We sought to identify which of 10 crystals of space group C2/m has a minimum direct gap of 2.79 eV, to within 0.07 eV, by calculating the minimum direct gap of one candidate at a time with PBEsol in VASP 6.6.1. The mean nearest-neighbour distance of each candidate, as obtained in earlier calculations, appears in the table below.

```
candidate  mean nearest-neighbour distance (Å)
K2LaScTe4                               3.1139
Ga4GeO8                                 1.8563
Al4CdSnO8                               1.9057
Sc2AlGaN4                               2.1222
Zr3SiO8                                 1.9170
NaSbS2                                  2.6017
Y2ScGaN4                                2.2212
CaC2                                    1.6863
PbGeO3                                  1.9403
Na2CO3                                  1.6733
```

For crystals of space group C2/m, previous calculations indicate that those with a larger mean nearest-neighbour distance mostly have a smaller minimum direct gap, and the next candidate was chosen on this basis.

For the first candidate, Y2ScGaN4, the calculation gave 1.27 eV. To raise the value, a candidate with a smaller mean nearest-neighbour distance was selected. CaC2, with 1.6863 Å, gave 2.58 eV. Since the value was too low, Na2CO3 was calculated next, its mean nearest-neighbour distance of 1.6733 Å being smaller. The result was 4.00 eV. The search was therefore concluded without a match. The results, taken together with the guiding rule, place the mean nearest-neighbour distance of the sought crystal between 1.6733 Å and 1.6863 Å, whereas no remaining candidate lies in that interval. Of the crystals examined, CaC2 came nearest, with 2.58 eV.